I look for a maximum gap near the Fermi level of 3.00 eV, within 0.10 eV, among 8 point defects in crystals that contain germanium. The calculations are done with PBEsol in Quantum ESPRESSO, one crystal at a time. Earlier calculations give me the distance to the site's neighbours for each candidate, as follows.

```
candidate,crystal structure,defect,mean distance to neighbours (Å)
Si3Ge5Sn2,C2,20% C,2.07
Mg2TiGeO6,R3,"Au-doped, cell of 40 atoms",2.26
Sc2Ge2S5,–,"20% As, sheet",2.64
GeSb2Te4,–,"25% Si, sheet",2.86
SiGeN2O,P2_1,25% B,1.55
GeO2,I4_1/amd,"S-doped, cell of 30 atoms",2.22
Si3Ge3N8,Cc,"V-doped, cell of 28 atoms",1.86
GeSn5N8,F-43m,5% Sb,2.03
```

Within point defects in crystals that contain germanium, earlier results point to a trend: the distance to the site's neighbours and the maximum gap near the Fermi level mostly move in opposite directions. I choose the next candidate with this in mind. The first candidate is GeSb2Te4 with 25% Si. It gives 0.33 eV. Too low, then. I move to GeSn5N8 with 5% Sb, whose distance to the site's neighbours is smaller at 2.03 Å, and get 0.33 eV. The result is too low. The next candidate should have a smaller distance to the site's neighbours, so I take SiGeN2O with 25% B, with 1.55 Å, and obtain 3.46 eV. Too high, then. I move to V-doped Si3Ge3N8, whose distance to the site's neighbours is larger at 1.86 Å, and get 1.70 eV. So the search finds nothing. My results, read together with the rule behind the search, put the wanted distance to the site's neighbours between 1.55 Å and 1.86 Å, yet I have no untried candidate in that range. For reference, the closest value was the one for SiGeN2O with 25% B, 3.46 eV.